Using SCAN in VASP, the minimum direct gap is calculated for one candidate after another, in order to find which of 10 crystals that contain tin reaches 1.440 eV within 0.080 eV. Prior to the calculations, each crystal structure had been relaxed with rev-vdW-DF2. For each candidate, the already known mean atomic mass is listed below.

```
candidate  structure  mean atomic mass (u)
MgSnO2          P4mm                 43.75
Sn6SeS5         Amm2                 79.29
MgSn3O4         P4mm                 55.55
SnBiSbTe4        R3m                137.12
GeSnSe2       Pmc2_1                 87.32
SnO           Pmn2_1                 67.35
CdSn3O4         P4mm                 66.57
SnPbBr4         P2/m                107.59
BaSn3O4           Cm                 69.68
SnPbTeS       Pmn2_1                121.39
```

The choice is guided by earlier results for crystals that contain tin: where the mean atomic mass is higher, the minimum direct gap mostly takes a smaller value.

The first crystal calculated is Sn6SeS5, with a result of 0.343 eV. Since the value is too low, a candidate with a lower mean atomic mass is chosen, namely MgSnO2 (43.75 u). The calculation gives 2.085 eV. The last two results suggest, by a linear estimate, a mean atomic mass of about 56.91 u. MgSn3O4 is closest among those left, at 55.55 u. It yields 2.057 eV. As the value exceeds the target, the next candidate should have a higher mean atomic mass. This is BaSn3O4, at 69.68 u, which gives 1.072 eV. A straight line through the last two results puts the target at a mean atomic mass of about 64.40 u. Of the crystals left, CdSn3O4 comes nearest, with 66.57 u. It gives 1.405 eV. This crystal therefore satisfies the condition, and the search ends after five runs.